### The biaxial strain in the (001) plane at which HfSiSnO6 (P2) reaches a target band gap

At which biaxial strain in the (001) plane does the band gap of HfSiSnO6 (P2) come to 3.22 eV? We accept results within 0.01 eV. The calculations use PBE in VASP. The runs are limited to -2, -1, 0, +1 and +2 %.

We begin with a run at 0 %. It gives 3.37 eV. That is too high. To find out which way to go, we make a second run at -2 %. The result is 3.43 eV. The last step went the wrong way. So the next run is at +1 %, on the other side. It gives 3.31 eV. The last change was in the right direction. It was not enough, so we go on to +2 %. This gives 3.22 eV. This is within the tolerance, and the search is finished.

Table of all runs, in the order they were carried out:

```
strain (%)  band gap (eV)
0                    3.37
-2                   3.43
1                    3.31
2                    3.22
```